### Finding the biaxial strain in the (001) plane at which MnF2 (rutile) reaches a target minimum optical phonon frequency

At which biaxial strain in the (001) plane does the minimum optical phonon frequency of MnF2 (rutile) reach 85.8 cm⁻¹, within 1.0 cm⁻¹? I answer this with MACE-MPA-0 calculations in MACE. Runs are available at 0, +1.2, +2.4 and +3.6 % and at no other settings.

At 0 %, the result is 65.9 cm⁻¹. My first run used the setting at one end of the range, and its result came out too low. That leaves only settings on one side, so I ran +1.2 % next, which gives 72.6 cm⁻¹. Drawing a straight line through the last two results puts the target near +3.6 %. At +3.6 %, the nearest setting, I obtain 86.0 cm⁻¹. It matches the target of 85.8 cm⁻¹ within the tolerance. Search complete.